**Selection among crystals of four elements of a crystal with a prescribed effective electron mass**

The aim is to identify, among 9 crystals of four elements, one with an effective electron mass of 0.092 mₑ within 0.007 mₑ. The candidates are calculated one after the other with PBEsol in VASP 6.6.1.

The table below lists the minimum direct gap of the candidates, as obtained in earlier calculations.

\begin{tabular}{lrr}
\hline
candidate & structure & minimum direct gap (eV) \\
\hline
Cd5TeSeS3 & Imm2 & 0.44 \\
ScGaCu2O4 & P312 & 1.64 \\
AlGa4BN6 & Cm & 2.49 \\
CsPbBrCl2 & P4/mmm & 1.53 \\
AlGaIn4P6 & Cm & 0.96 \\
ScAlIn2N4 & C2/m & 1.82 \\
AlGaInN3 & Cmc2\_1 & 1.39 \\
Mg6CdTe4Se3 & R3m & 1.18 \\
ZnAg2SiS4 & I-4 & 1.68 \\
\hline
\end{tabular}

In earlier results for crystals of four elements, the effective electron mass mostly rises with the minimum direct gap, a larger minimum direct gap going with a larger effective electron mass. This trend guides the selection.

A value of 0.171 mₑ results for AlGaInN3, the first candidate. The value is too high. The next candidate is therefore Mg6CdTe4Se3, whose minimum direct gap is smaller, at 1.18 eV, and for which 0.172 mₑ is obtained. The calculation for Mg6CdTe4Se3 leads away from the target, contrary to the rule of thumb. Other factors besides the minimum direct gap must be involved, and the search is resumed. A crystal with a smaller minimum direct gap is needed because the last value is too high. The choice falls on AlGaIn4P6 (minimum direct gap 0.96 eV), which gives 0.090 mₑ. The result lies within the tolerance of the target, so this is the crystal that was looked for, and the search is concluded after three runs.